Finding a target volume per atom for TiTa6 (R-3) by varying the biaxial strain in the (0001) plane

Our question is simple to state: what biaxial strain in the (0001) plane brings the volume per atom of TiTa6 (R-3) to 18.295 Å³, to within 0.020 Å³? Calculations with PET-OMat-S in UPET will tell us. Runs are available at 0, +0.75, +1.5 and +2.25 % and at no other settings.

We start at 0 % and get 18.087 Å³.

It helps to recall that stretching a crystal usually gives it more volume. With the value too low, this points us toward +0.75 %, which gives 18.180 Å³.

Drawing a straight line through the last two results, we expect the target near +1.68 %. We run at +1.5 %, the closest setting we can use, and get 18.283 Å³.

This lies within the tolerance, so we are done.